Finding the strain along [010] under uniaxial stress at which IrRu4 (Cm) reaches the wanted uniaxial stress

At what strain along [010] under uniaxial stress does IrRu4 (Cm) reach a uniaxial stress of 15.686 GPa, to within 2.000 GPa? I run PBEsol calculations in VASP to answer that. Keep in mind that the setup allows -3, -1.5, +1.5 and +3 % and nothing else.

The first run, at -3 %, gives -18.954 GPa.

So far the value comes out too low. I choose +1.5 % next because more stretching needs more tensile stress, and it gives 7.744 GPa.

Drawing a straight line through the last two results, I expect the target near +2.8 %. I run the nearest available setting, +3 %, and get 14.360 GPa.

It falls within the tolerance, which ends the search after three runs.

You can find every run from above in this table, kept in the order in which I made them.

| strain (%) | uniaxial stress (GPa) |
|---|---|
| -3 | -18.954 |
| 1.5 | 7.744 |
| 3 | 14.360 |